# The electron affinity of sheets that contain sulfur: finding a match to a target

One at a time, 12 sheets that contain sulfur are calculated with r2SCAN in GPAW 26.7.0 until one has an electron affinity of 4.57 eV, within 0.05 eV. Relaxation of the structures was done separately, with r2SCAN+D3(BJ). For each candidate, the band gap is known from earlier calculations:

| candidate | form | band gap (eV) |
|---|---|---|
| HfS2 | 2 layers | 1.58 |
| NbSeSBr2 | single layer | 1.48 |
| MoS2 | single layer | 1.75 |
| MnS2 | single layer | 0.81 |
| SnS2 | 2 layers | 1.93 |
| GaS | 4 layers | 2.11 |
| Hf2TeSeS2 | single layer | 0.36 |
| Sn4TeSe4S3 | single layer | 1.02 |
| Hf2SnS6 | 2 layers | 1.36 |
| Pt2SnSe4S2 | 2 layers | 1.47 |
| ZrHfS4 | 2 layers | 1.48 |
| W3MoS8 | single layer | 1.88 |

Among sheets that contain sulfur, a larger band gap mostly goes with lower values of electron affinity, according to earlier results. The search uses this.

The first candidate is Hf2TeSeS2, with an electron affinity of 4.82 eV.

This is above the target. A candidate with a larger band gap should help, and MnS2 has one, at 0.81 eV. Its result is 5.29 eV.

Moving to MnS2 took the result away from the target, so the band gap is only a rough guide. The search goes on. With the value too high, NbSeSBr2 is chosen next for its larger band gap of 1.48 eV. The calculation returns 4.34 eV.

A straight line through the last two results puts the target at a band gap of about 1.32 eV. Of the crystals left, Hf2SnS6 comes nearest (1.36 eV), and it gives 5.54 eV.

The last two results, joined by a straight line, suggest a band gap of about 1.46 eV. Among the rest, Pt2SnSe4S2 (1.47 eV) is nearest. It gives 4.56 eV.

This is the crystal that was looked for, and the search ends.